### Searching among crystals that contain zinc for a particular formation energy

Among 16 crystals that contain zinc, I looked for a formation energy of 0.41 eV/atom to within 0.09 eV/atom, calculating one candidate at a time with MACE-MPA-0 in MACE. I started from earlier calculations, which provide the mean nearest-neighbour distance of every candidate, as listed below.

```
candidate,mean nearest-neighbour distance (Å)
ZnNiRu2 (P4/mmm),2.6075
ZnSiBi2 (P4/mmm),3.1407
VZnAs (C2),2.5209
MgTi4ZnS8 (F-43m),2.3844
CaZnC2O6 (R-3),1.4920
ZnGa2SnO6 (P-6m2),2.0096
Zn2Cd2GeSnO8 (Pmm2),2.0186
Zn3HgS4 (P3m1),2.3829
Sr3ZnPtO6 (R-3c),2.1916
Mg5ZnHg2Se4S4 (Imm2),2.5014
Zn3Cd5S8 (Cm),2.4413
ZnPd5Se (P4/mmm),2.6197
Zn4TeSeS2 (P-42m),2.4440
CaZn2O3 (I-4m2),2.0656
Mg2Zn5CdO8 (Cm),2.0080
HgZnTe2 (P3m1),2.7379
```

Among crystals that contain zinc, earlier results suggest that a larger mean nearest-neighbour distance mostly goes with a higher formation energy. That gave me a way to choose. I started with Zn3HgS4, which gives −0.62 eV/atom. The value is too low, so the next candidate has a larger mean nearest-neighbour distance: HgZnTe2, at 2.7379 Å, giving −0.32 eV/atom. That is too low, so next comes a crystal with a larger mean nearest-neighbour distance: ZnSiBi2, with 3.1407 Å. It gives 0.37 eV/atom. That meets the target of 0.41 eV/atom, so this crystal is the one.